The aim is to find which of 10 films with (101) faces that contain platinum has a surface energy of 1.012 J/m², within 0.050 J/m². The surface energy is calculated for one candidate at a time, with PET-OMat-S in UPET 0.3.1.

The table below lists the mean nearest-neighbour distance for each candidate. The values come from earlier calculations.

| candidate | crystal structure | film | mean nearest-neighbour distance (Å) |
|---|---|---|---|
| PtO(101) | P4_2/mmc | 5.3 Å | 1.912 |
| PtSi4(101) | P4/nbm | 7.3 Å | 2.419 |
| Co2Pt3Rh(101) | P4/mmm | 10.6 Å | 2.556 |
| PtS(101) | P4_2/mmc | 12.1 Å | 2.298 |
| AuPt(101) | P4/mmm | 6.4 Å | 2.717 |
| Pt2Si(101) | I4/mmm | 9.8 Å | 2.422 |
| PdPt(101) | P4/mmm | 13.5 Å | 2.769 |
| CoPt(101) | P4/mmm | 10.9 Å | 2.607 |
| AlPt(101) | P4/mmm | 12.8 Å | 2.619 |
| V8Pt(101) | I4/mmm | 8.6 Å | 2.483 |

Earlier results for films with (101) faces that contain platinum show that those with a larger mean nearest-neighbour distance mostly have a higher surface energy. This guides the choice of candidates.

Beginning with AuPt(101), the calculated surface energy is 1.288 J/m². Since the result is too high, AlPt(101) is chosen next for its smaller mean nearest-neighbour distance of 2.619 Å. It yields 1.004 J/m². This value is within the tolerance. The search thus ends after two runs with this crystal.